For Ni5AuSn6 (R-3), the task is to find the pressure at which the lattice parameter c equals 15.085 Å to within 0.020 Å. The runs below are HSE06 calculations done in the unnamed code. You may choose only among 0, 4, 8 and 12 GPa, since no other settings can be run.

A first calculation at 0 GPa yields 15.435 Å. At this point the value is too high. It is known that pressure usually shortens the lattice parameters, so the search moves to 8 GPa. The result there is 15.187 Å.

From the last two runs, a linear estimate gives about 11.3 GPa. The run at 12 GPa, the nearest setting available, yields 15.084 Å. This is within the tolerance, so the search ends after three runs.

The following table shows each of the runs described above, in chronological order.

```
pressure (GPa)   c (Å)
0               15.435
8               15.187
12              15.084
```